The question here is at which share of As replaced by N the maximum zone-centre vibration frequency of Ga3In2As5 (C2) reaches 603.67 cm⁻¹, within 10.00 cm⁻¹. We answer it with PET-MAD-S 1.6 calculations in UPET. The available settings are limited to 0, 40, 60, 80 and 100 %.

Our first try is at 60 %, which gives 573.30 cm⁻¹.

Too low so far. To see which way the value moves, we make a second run at 0 %, which gives 248.12 cm⁻¹.

We went in the wrong direction, so we turn around and calculate at 80 %. The result is 598.33 cm⁻¹.

The result is close enough to the target, so we are done after three runs.